Using r2SCAN in VASP, we determined the strain along [001] under uniaxial stress required for the band gap of Zn7HgTe7Se (Pm) to equal 1.028 eV within 0.009 eV. Runs are available at -2, -1, 0, +1 and +2 % and at no other settings.

An initial calculation at 0 % returned 0.996 eV.
The result lies below the target. To establish the trend, a second point was calculated at -2 %, giving 1.064 eV.
A linear estimate based on the last two runs places the target near -0.9 %. We therefore calculated at -1 %, the closest available setting, and obtained 1.034 eV.
The result is within the tolerance, and no further runs were needed. In total the search took three runs.